At which strain along a shortest lattice vector under uniaxial stress does the band gap of MoSeS (single layer) reach 1.47 eV, within 0.01 eV? We answer this with calculations using PBE in VASP. Only the following settings can be used in a run: 0, +1.2, +2.4 and +3.6 %.

The first run, at 0 %, gives 1.57 eV. The result of the first run, made at the edge of the range of settings, was above the target. This leaves settings on one side only. Of these, +2.4 % is run next, with the result 1.38 eV. A straight line through the last two runs reaches the target at about +1.3 %. The nearest available setting is +1.2 %, and it gives 1.47 eV. This is within the tolerance, so the search ends.